### Strain along [11-20] under uniaxial stress as a control on the minimum direct gap of InGaZnO4 (R3m)

For InGaZnO4 (R3m), the question is which strain along [11-20] under uniaxial stress yields a minimum direct gap of 0.98 eV within 0.01 eV. Calculations with optB88-vdW, carried out in CP2K, provide the answer. No settings other than -4.5, -3, -1.5 and 0 % were considered in the runs.

The first run, at 0 %, gives 1.08 eV. A value that is too high at the very end of the range leaves only one direction open. The search accordingly moves to -1.5 %, where the result is 1.05 eV. A linear estimate from the last two results places the target near -5.0 %. We therefore run at -4.5 %, the closest available setting, and obtain 0.98 eV. That result is close enough to the target, so no further runs are needed. In total the search took three runs.

All runs mentioned in this section appear in the table below, listed chronologically.

| strain (%) | minimum direct gap (eV) |
|---|---|
| 0 | 1.08 |
| -1.5 | 1.05 |
| -4.5 | 0.98 |